Goal: a density of 6.40 g/cm³ for TaSi2C3 (P3m1), within 0.01 g/cm³, by adjusting the strain along [0001] under uniaxial stress. All runs use PBEsol in VASP 6.6.1. The available settings are -1.5, 0, +1.5 and +3 %. I cannot run the calculation at any other value.

Starting at 0 %, I get 6.53 g/cm³. The value so far is too high. Since stretching a crystal usually lowers its density, I moved to +3 %, which gave 6.40 g/cm³. This result is close enough to the target of 6.40 g/cm³, and I end the search after two runs.